Screening crystals that contain nitrogen for a wanted shear modulus

Which of 15 crystals that contain nitrogen has a shear modulus of 188.3 GPa, within 8.0 GPa? To answer this, candidates are calculated one after another with PBEsol in VASP. The table below lists the formation energy of every candidate, taken from earlier calculations.

<table>
<tr><th>candidate</th><th>structure</th><th>formation energy (eV/atom)</th></tr>
<tr><td>Ti2TaWN2</td><td>P4mm</td><td>-0.66</td></tr>
<tr><td>Ti3CN2</td><td>P-3m1</td><td>-1.63</td></tr>
<tr><td>CuPN2</td><td>I-42d</td><td>-0.32</td></tr>
<tr><td>Al2GaAs2N</td><td>I-4m2</td><td>-0.46</td></tr>
<tr><td>AlIn2AsN2</td><td>I-4m2</td><td>-0.28</td></tr>
<tr><td>Al2GaPN2</td><td>Cm</td><td>-0.79</td></tr>
<tr><td>ScTiN2</td><td>P4/mmm</td><td>-2.00</td></tr>
<tr><td>KNa2N9</td><td>C2/m</td><td>-0.20</td></tr>
<tr><td>YScAl2N4</td><td>P-42m</td><td>-1.40</td></tr>
<tr><td>CaHfN2</td><td>P4/nmm</td><td>-1.55</td></tr>
<tr><td>Ca2ZnN2</td><td>I4/mmm</td><td>-0.81</td></tr>
<tr><td>Nb2Mo3N5</td><td>P-6m2</td><td>-0.86</td></tr>
<tr><td>RbN3</td><td>P4/mmm</td><td>-0.23</td></tr>
<tr><td>AlIn3N4</td><td>P3m1</td><td>-0.32</td></tr>
<tr><td>TiMoN2</td><td>Pmm2</td><td>-1.29</td></tr>
</table>

The next candidate was chosen using a trend from earlier results for crystals that contain nitrogen: a higher formation energy mostly goes with a lower shear modulus.

RbN3 is calculated first, with a result of 6.0 GPa. Too low, so a crystal with a lower formation energy is tried: CaHfN2, at -1.55 eV/atom, which gives 27.9 GPa. Since the value is too low, the next candidate is ScTiN2, with a lower formation energy of -2.00 eV/atom. Its result is 191.4 GPa. This crystal meets the target within the tolerance, which ended the search after three runs.